Finding the biaxial strain in the (111) plane that gives Cs2AgBiCl6 (Fm-3m) a chosen density

At which biaxial strain in the (111) plane does the density of Cs2AgBiCl6 (Fm-3m) reach 4.32 g/cm³, within 0.01 g/cm³? We answer this with r2SCAN calculations in GPAW 26.7.0. Our calculations admit no settings other than -3.6, -2.4, -1.2 and 0 %.

The first run, at -2.4 %, gives 4.28 g/cm³. The value so far is too low. Since stretching a crystal usually lowers its density, the next run moves to -3.6 %, which gives 4.32 g/cm³. The value falls within the tolerance, which concludes the search.